The aim is to find the biaxial strain in the (111) plane at which InSb (zinc blende) has an in-plane stress of -1.668 GPa, to within 0.200 GPa. Calculations were performed with PBE using VASP 6.6.1. Calculations are available only at the following settings: -2, -1, +1 and +2 %.

A first calculation at -1 % gives -0.816 GPa. As more stretching needs more tensile stress, and the value obtained so far was too high, the search continued with -2 %. The result was -1.702 GPa. The result is close enough to -1.668 GPa, so no further runs are needed. The search took two runs. An interpolation between the runs places the exact value of -1.668 GPa near -1.96 %.